We look for the biaxial strain in the (111) plane at which the density of InAg3 (Cu3Au type) equals 10.05 g/cm³, allowing a tolerance of 0.01 g/cm³. The answer comes from calculations with PBE+D3(BJ) in VASP. The runs were limited to -0.8, 0, +0.8 and +1.6 %, and any answer has to be chosen from among these settings.

Run one is made at +1.6 %. It gives 9.97 g/cm³.

Because stretching a crystal usually lowers its density, a result that is too low tells us which side to search on. The next run uses +0.8 % and gives 10.05 g/cm³. The value is within the tolerance, which completes the search after two runs.